Which of 10 crystals that contain oxygen has a minimum direct gap of 2.85 eV, within 0.10 eV? The minimum direct gap is calculated for one candidate at a time, with WC in GPAW. The geometries entering these calculations come from an earlier relaxation with PBE. The following table gives the known mean atomic mass of every candidate.

| candidate | structure | mean atomic mass (u) |
|---|---|---|
| ZrHfPb2O6 | P4/mmm | 78.01 |
| KZrTiBiO6 | Cm | 48.32 |
| TaAlO4 | C2/m | 45.32 |
| LuNbO4 | P2_1 | 55.31 |
| ZrTiPb2O6 | Amm2 | 64.95 |
| RbBe2BO3F2 | R32 | 22.26 |
| TaBiO4 | P-4m2 | 75.65 |
| LiBiO2 | P6_3/mmc | 61.98 |
| ZrSiO4 | Pmc2_1 | 30.55 |
| Pb2O3 | P2_1/c | 92.48 |

Among crystals that contain oxygen, a higher mean atomic mass has mostly been found together with a smaller minimum direct gap in earlier results. The search makes use of this.

1. We begin with RbBe2BO3F2, which gives 6.01 eV.
2. Since the value lies above the target, ZrTiPb2O6 follows, with its higher mean atomic mass of 64.95 u. It yields 2.18 eV.
3. A straight line through the last two results puts the target at a mean atomic mass of about 57.48 u. Of the remaining candidates, LuNbO4 comes nearest (55.31 u), and it gives 2.92 eV.

With this value the target of 2.85 eV is met within the tolerance, and this crystal is taken as the one sought.